# Selecting from crystals that contain gallium by band gap

Which of 10 crystals that contain gallium has a band gap of 4.14 eV? A deviation of up to 0.20 eV is accepted. The band gap is computed with evGW0@PBEsol in VASP, for one crystal after another. The crystal structures were relaxed beforehand with r2SCAN.

For all candidates, the mean atomic mass is known in advance. It is listed in the following table.

| candidate | structure | mean atomic mass (u) |
|---|---|---|
| ZnGa2SnN4 | I-42m | 47.4 |
| AlGaTeS2 | Cc | 57.7 |
| Ga2GeSe | I-42d | 72.8 |
| ZnGa2GeN4 | I-42m | 41.7 |
| BaGaBO4 | Pnma | 40.3 |
| AlGaIn2N4 | R3m | 47.8 |
| Ga2BAs2P | Imm2 | 55.2 |
| AlGa2As2P | Imm2 | 57.9 |
| GaAl3N4 | P3m1 | 25.8 |
| ZnGa2SiN4 | I-42m | 36.1 |

In earlier results for crystals that contain gallium, the mean atomic mass and the band gap mostly move in opposite directions. Candidates with a higher mean atomic mass are therefore expected to have a smaller band gap. This guides the choice.

Candidate one is GaAl3N4. It yields 5.10 eV. Since the value is too high, the next crystal needs a higher mean atomic mass. ZnGa2SiN4 has a mean atomic mass of 36.1 u. Its calculated value is 4.21 eV. The target of 4.14 eV is met by this crystal. The search stops after two runs.